Using PBE in VASP, we look for the biaxial strain in the (0001) plane that brings the density of Si4Ge5Sn (R3m) to 4.42 g/cm³, within 0.01 g/cm³. The answer has to come from a fixed set of settings, because runs are possible only at -3, -2, -1 and 0 %.

At 0 %, our first run yields 4.22 g/cm³. The value so far is too low. Since stretching a crystal usually lowers its density, we move to -2 %, which gives 4.35 g/cm³. We fit a straight line to the last two runs and read off about -3.1 %. The run at -3 %, nearest to that, gives 4.42 g/cm³. That value lies close enough to the target, 4.42 g/cm³, and we stop after three runs.